# Finding a set band gap among crystals that contain strontium

Aim: find which of 9 crystals that contain strontium has a band gap of 2.00 eV, within 0.10 eV. The band gap is calculated with PBE+D3 in Quantum ESPRESSO, one candidate at a time. Before these calculations, the structures had been relaxed with PBEsol. Each candidate's mean atomic mass is already available:

```
candidate            mean atomic mass (u)
SrO (rock salt)                     51.81
Ba3Sr2CdO6 (Pmmm)                   66.30
Sr6SiGeO2 (Imm2)                    65.84
SrAl2In2 (Imm2)                     74.24
Sr6GeSnO2 (Imm2)                    74.91
SrGe2PbO6 (P4/mmm)                  53.61
SrSnO3 (Imma)                       50.87
Sr2Li2AlSn (P6_3mc)                 55.80
SrCaO2 (P4/mmm)                     39.92
```

Guide for the search: in earlier results for crystals that contain strontium, the band gap is mostly smaller where the mean atomic mass is higher.

Run 1 is for Sr2Li2AlSn. It gives 0.00 eV. This is too low. The next choice is SrSnO3, whose mean atomic mass is lower, at 50.87 u. It gives 1.94 eV. This crystal meets the target. The search is complete.